Among 11 crystals of three elements, we searched for one with a maximum zone-centre phonon frequency without LO shift of 269.0 cm⁻¹, within 20.0 cm⁻¹, calculating one candidate at a time with the unnamed code at the PBEsol level. Earlier calculations provide the mean nearest-neighbour distance for every candidate, as summarized below.

| candidate | structure | mean nearest-neighbour distance (Å) |
|---|---|---|
| LaGa3Pd2 | P6/mmm | 2.72 |
| NbAl5Co4 | P4/mmm | 2.48 |
| MgSnO3 | R-3 | 2.04 |
| YGaO3 | R32 | 2.06 |
| Ti2AlO5 | Cmcm | 1.89 |
| Sc3Ga2N5 | Immm | 2.15 |
| ThAlRh | P-62m | 2.78 |
| Hg3TeS2 | P3m1 | 2.58 |
| Ta2As3P | Cm | 2.56 |
| Cu2RhIr | P3m1 | 2.57 |
| Al4AsP3 | Cm | 2.38 |

In earlier results for crystals of three elements, crystals with a larger mean nearest-neighbour distance mostly had a lower maximum zone-centre phonon frequency without LO shift, which guides the selection here. The search starts with Ta2As3P, which yields a maximum zone-centre phonon frequency without LO shift of 347.4 cm⁻¹. As the result is too high, LaGa3Pd2 was taken next because of its larger mean nearest-neighbour distance, 2.72 Å, and it gives 246.1 cm⁻¹. With the result below the target, we turned to Hg3TeS2, whose mean nearest-neighbour distance of 2.58 Å is smaller, and found 268.4 cm⁻¹. This matches the target of 269.0 cm⁻¹ within the tolerance, so this crystal is the one in question.